We determine the biaxial strain in the (0001) plane at which the maximum zone-centre phonon frequency without LO shift of ZrMoS4 (P-6m2) reaches 431 cm⁻¹, within 1 cm⁻¹, using PBE+D3(BJ) calculations in the unnamed plane-wave code. Calculations are available only at -2.4, -1.6, -0.8 and 0 %.

We begin at 0 %, which gives 425 cm⁻¹. At the extreme setting the first result was too low, which leaves settings on one side only. The next run, at -0.8 %, gave 431 cm⁻¹. This result lies within the tolerance, which ends the search after two runs.